Here the goal is a density of 4.99 g/cm³ for TiC (rock salt), to within 0.10 g/cm³, by adjusting the share of Ti replaced by Nb. I did the calculations with PET-OMAD-S in UPET. Runs are only possible at 0, 25, 50, 75 and 100 %, so I'll stick to those.

First I tried 25 %. That gives 5.80 g/cm³. That is too high, and one run doesn't tell me which way to go, so I made a second run at 0 %. It gives 5.03 g/cm³. That falls inside the tolerance, and the search took two runs in total.